Finding the share of O replaced by S that gives BeO (P4_2/mnm) a target extinction coefficient at 193 nm

For BeO (P4_2/mnm), find the share of O replaced by S that gives an extinction coefficient at 193 nm of 0.735, to within 0.040. You compute each setting with r2SCAN in VASP. For this task, you pick your runs from 0, 25, 87.5 and 100 % and from nothing else.

At 100 %, the first calculation yields 0.843. The first value is too high, and the setting behind it already lies at the edge of the range. The remaining candidates all lie on one side, and 25 % comes next. It yields 0.047. A linear estimate from the last two runs points to about 90 %. You take the closest setting, 87.5 %, and get 0.751. The value is within the tolerance, and the search ends after three runs.